### Choice of the biaxial strain in the (001) plane for a prescribed density of Ga4Sb2AsP (Cm)

We determine the biaxial strain in the (001) plane at which the density of Ga4Sb2AsP (Cm) reaches 5.215 g/cm³ within 0.010 g/cm³, using PBEsol calculations in ABINIT. Calculations are available only at the following settings: -1.6, -0.8, 0, +0.8 and +1.6 %.

An initial run at 0 % gives 5.274 g/cm³.

The current value is too high. Since stretching a crystal usually lowers its density, the next run uses +0.8 % and gives 5.221 g/cm³. This agrees with the target within the tolerance. The search ends after two runs.